Calculations with PBEsol in the unnamed plane-wave code were used to establish at which biaxial strain in the (11-20) plane the in-plane stress of AuSn (NiAs type) comes to 1.6 GPa, with a tolerance of 0.2 GPa. Calculations are available only at -1.6, -0.8, +0.8 and +1.6 %.

At +0.8 %, the first calculation yielded 0.8 GPa.
It is known that more stretching needs more tensile stress. Because the current value is too low, +1.6 % was chosen next, and it yielded 1.5 GPa.
This is within the tolerance of the target, and the search was ended after two runs.